At which biaxial strain in the (0001) plane does the mean nearest-neighbour distance of ScTiAlBiO6 (R3) reach 1.994 Å, within 0.001 Å? This is determined by calculations with CHGNet 0.3.0 in the chgnet package. Only the settings -1.6, -0.8, 0, +0.8 and +1.6 % are available for calculation.

A first run at 0 % gives 2.000 Å. The value so far is too high. Since stretching a crystal usually moves its atoms apart, the next setting was taken on the side this indicates: -1.6 %, which gave 1.987 Å.

The last two runs, joined by a straight line, put the target near -0.74 %. At -0.8 %, the nearest available setting, 1.994 Å is obtained. The value is within the tolerance, and the search was stopped here, after three runs.